To find which of 12 crystals of space group Pbcn that contain oxygen reaches a lattice parameter b of 5.371 Å within 0.030 Å, the candidates are calculated in turn with r2SCAN in VASP. Each candidate's mean atomic mass is already known. The table below lists these values.

```
candidate  mean atomic mass (u)
VO2                       27.65
Sc2O3                     27.58
Al2O3                     20.39
SnO2                      50.24
Y2O3                      45.16
HfO2                      70.16
In2O3                     55.53
La2O3                     65.16
Ga2O3                     37.49
TiO2                      26.62
ZrO2                      41.07
WO2                       71.95
```

In earlier results for crystals of space group Pbcn that contain oxygen, the lattice parameter b mostly rises with the mean atomic mass, so that a higher mean atomic mass goes with a larger lattice parameter b. The candidates are chosen accordingly.

The first calculation is for SnO2. Its lattice parameter b comes out as 5.753 Å. The last result exceeds the target, so VO2 is calculated next, with a lower mean atomic mass of 27.65 u. It gives 5.376 Å. This value matches 5.371 Å within the tolerance, so this crystal is the one that was looked for.